Search among 10 crystals of two elements for a density of states near the Fermi level of 0.49 states/eV per atom, tolerance 0.02 states/eV per atom. Each candidate run separately with PBE+SOC in the unnamed code. Mean atomic mass is already known for every candidate. Listed below.

```
candidate	structure	mean atomic mass (u)
TaMo	Cmmm	138
NbC	rock salt	52
SiGe	I-4m2	50
TaW	Cmmm	182
ZrSi2	I4/mmm	49
BaCu	P6_3/mmc	100
NbN	rock salt	53
ScN	rock salt	29
WN	wurtzite	99
TaNb	Cmmm	137
```

Earlier results on crystals of two elements: mean atomic mass and density of states near the Fermi level mostly rise together. A higher mean atomic mass usually means a higher density of states near the Fermi level. This guides which candidate to try.

Started with SiGe. Got 0.37 states/eV per atom.

Too low a result points to a higher mean atomic mass, and NbC, at 52 u, is calculated next, yielding 0.37 states/eV per atom.

This is below the target, so a crystal with a higher mean atomic mass is next: NbN, with 53 u. It gives 0.50 states/eV per atom.

That matches the target of 0.49 states/eV per atom. This is the crystal we looked for.